The biaxial strain in the (0001) plane at which IrRu (WC type) reaches a target Fermi velocity

Which biaxial strain in the (0001) plane gives IrRu (WC type) a Fermi velocity of 5.204 ×10⁵ m/s, within 0.020 ×10⁵ m/s? We address this with PBEsol calculations in FLEUR MaX-R8.1. The geometries come from an earlier relaxation with PBE. Calculations are available only at -3.6, -2.4, -1.2 and 0 %.

The initial setting is 0 %. It yields 5.121 ×10⁵ m/s. The opening run, at an extreme setting, returns too low a value. This leaves settings on one side only. With −2.4 %, the result is 5.333 ×10⁵ m/s.

Fitting a straight line to the last two points gives roughly −0.9 %. The nearest setting we can use is −1.2 %. It returns 5.197 ×10⁵ m/s. The search is complete after three runs, as this result lies within the tolerance.